Using MACE with MACE-MPA-0, the search determines the share of Ge replaced by Zr at which the density of Si3Ge3N8 (R-3m) equals 5.12 g/cm³, within a tolerance of 0.02 g/cm³. No runs can be made between the listed settings, which are 0, 33.3, 66.7 and 100 %.

Starting at 66.7 %, the workflow obtains 5.01 g/cm³.

The value lies below the target. Since one run alone does not reveal the direction, a second run is made at 33.3 %, which gives 5.11 g/cm³. This meets the target of 5.12 g/cm³: at 33.3 % the value is 5.11 g/cm³, after two runs in total.